Our goal is a crystal with a transverse speed of sound of 2.4 km/s, within 0.2 km/s, among 13 crystals of space group Cmc2_1. With PET-OMAD-S in UPET 0.3.1, we calculate one candidate at a time until we find one. Before starting, we gather the mean nearest-neighbour distance of each candidate from earlier calculations in the following table.

| candidate | mean nearest-neighbour distance (Å) |
|---|---|
| CdHg2Se2S | 2.5695 |
| MoAsP | 2.3617 |
| Al3As2N | 2.1012 |
| Zn3TeS2 | 2.3757 |
| HfSi2C3 | 1.9297 |
| Si2As2O | 1.9440 |
| Si2N2O | 1.6711 |
| Li2SiO3 | 1.7249 |
| Si2P2O | 1.8876 |
| Al3P2N | 2.0668 |
| In3AsP2 | 2.5603 |
| Si2SnC3 | 1.9346 |
| Mg2PbSe2S | 2.5354 |

The choice of candidates is guided by earlier results for crystals of space group Cmc2_1, in which a larger mean nearest-neighbour distance mostly comes with a lower transverse speed of sound.

The first candidate is Al3P2N, and the calculation gives 4.5 km/s.

Because the value is above the target, we look for a larger mean nearest-neighbour distance and take In3AsP2 (2.5603 Å). Its result is 2.4 km/s.

This matches the target of 2.4 km/s, so the search stops after two runs.